## Crystals that contain indium: selection by minimum direct gap

Among 9 crystals that contain indium, one is sought whose minimum direct gap equals 1.3 eV within 0.1 eV. Each candidate is calculated in turn with PBEsol in the unnamed code. The following table summarizes the formation energy of the candidates, as obtained in earlier calculations.

| candidate | formation energy (eV/atom) |
|---|---|
| GaInO3 (R3) | -1.68 |
| Al3In2Sb5 (R3m) | -0.09 |
| ScInO3 (R32) | -2.59 |
| AlIn5As2P4 (Cm) | -0.25 |
| Y3ScGa4In4N12 (P3m1) | -0.56 |
| InP (zinc blende) | -0.21 |
| Al2InB2N5 (R3m) | -0.63 |
| Y3ScIn4B4N12 (P3m1) | -0.47 |
| KInSe2 (R-3m) | -0.85 |

Among crystals that contain indium, a higher formation energy has mostly gone with a smaller minimum direct gap in earlier results, and the search makes use of this.

For the first candidate, GaInO3, the calculated minimum direct gap is 1.7 eV.

Because the last result is too high, the search moves to a crystal with a higher formation energy, namely KInSe2 (-0.85 eV/atom). The result is 1.3 eV.

This crystal meets the target of 1.3 eV within the tolerance, and the search ends after two runs.